A series of MACE-MPA-0 calculations in MACE 0.3.16 was undertaken to establish the biaxial strain in the (001) plane at which the volume per atom of NaLiC2 (C2/c) lies within 0.02 Å³ of 14.78 Å³. Only the settings -1.5, -0.75, 0, +0.75 and +1.5 % are open to calculation in the present work.

The initial run was made at 0 % and produced 14.60 Å³.
Because stretching a crystal usually gives it more volume, a value that is too low indicates which side of the range to pursue. The run at +1.5 % was chosen on that basis and yields 14.85 Å³.
A linear estimate from the last two results places the target at about +1.08 %. The run was made at +0.75 %, the closest setting available, and yielded 14.73 Å³.
The search ends without a setting that satisfies the tolerance. The target of 14.78 Å³ falls between the results for the adjacent settings +0.75 % and +1.5 %, and both remain outside the tolerance. Of these, +0.75 % comes closest, giving 14.73 Å³. A straight line between the two results would reach the target at about +1.06 %.